CdTe (zinc blende): share of Cd replaced by Hg required for a specified band gap

Target: a band gap of 0.542 eV for CdTe (zinc blende), within 0.070 eV. Setting varied: share of Cd replaced by Hg. Each run is calculated with HSE06 in PySCF. These calculations start from structures relaxed with another method, PBEsol. Runs are available only at the following settings: 0, 25, 50, 75 and 100 %.

At 75 %, the first run yields 0.249 eV. Too low, but a single run cannot show which way to move. The second run, at 50 %, yields 0.591 eV. The result matches the target 0.542 eV within the tolerance, so no further runs are needed.